The minimum direct gap of MgZnSi2N4 (P2_1) depends on the biaxial strain in the (001) plane, and the task is to find the setting at which it equals 3.766 eV within 0.010 eV. All calculations use PBEsol in GPAW 26.7.0. The calculations are possible at the settings -0.75, 0, +0.75 and +1.5 % and at no others.

At 0 %, the first run gives a value of 4.005 eV. With the value above the target and only one run available, it is not clear in which direction to proceed, so the setting is tried at -0.75 % as well. This gives 4.064 eV. The result moved away from the target rather than towards it. A run on the other side, at +0.75 %, gives 3.900 eV. A straight line through the last two results reaches the target at about +1.98 %. The nearest available setting is +1.5 %, which gives 3.772 eV. This is within the tolerance, and the search ends here after four runs.